### A search over crystals that contain oxygen for a set band gap

We have 10 crystals that contain oxygen. We look for one with a band gap of 1.11 eV, within 0.20 eV. Each candidate is calculated separately with PBE+D3, using CP2K 2026.2. Before these calculations, the structures had been relaxed with r2SCAN.

The mean atomic mass of each candidate is already known. It is listed below.

| candidate | structure | mean atomic mass (u) |
|---|---|---|
| SiO2 | P6_422 | 20.0 |
| Sr2CuTeO6 | I4/m | 46.2 |
| SiGeO4 | P2_1 | 27.5 |
| NaAlSi2O6 | C2/c | 20.2 |
| SrAl2SnO6 | I-42m | 35.6 |
| K2TeOF4 | Cmcm | 37.2 |
| CsS2O6 | Fd-3m | 32.6 |
| CsSe2O6 | Fd-3m | 43.0 |
| LaHO2 | P2_1/m | 43.0 |
| SiO2 | Pbcn | 20.0 |

To choose, we look at earlier results for crystals that contain oxygen. There, a smaller band gap mostly goes with a higher mean atomic mass.

The first candidate is NaAlSi2O6. Its band gap comes out as 5.57 eV. The value is above the target. The next candidate should have a higher mean atomic mass. We take SrAl2SnO6, whose mean atomic mass is 35.6 u. The result is 1.02 eV. This matches the target of 1.11 eV, so this crystal is the answer.